Finding the strain along [001] under uniaxial stress that gives BN (zinc blende) a target density

I wanted to find the strain along [001] under uniaxial stress at which the density of BN (zinc blende) reaches 3.433 g/cm³, within 0.004 g/cm³, using PBEsol calculations in ABINIT 10.8.3. The available settings are limited to 0, +1.2, +2.4 and +3.6 %, and I have no runs at any other value.

Starting point: +1.2 %, result 3.486 g/cm³. The value so far is too high. Since stretching a crystal usually lowers its density, I moved to +3.6 %, which gave 3.431 g/cm³. The result lies within the tolerance of the target, so no further runs are needed.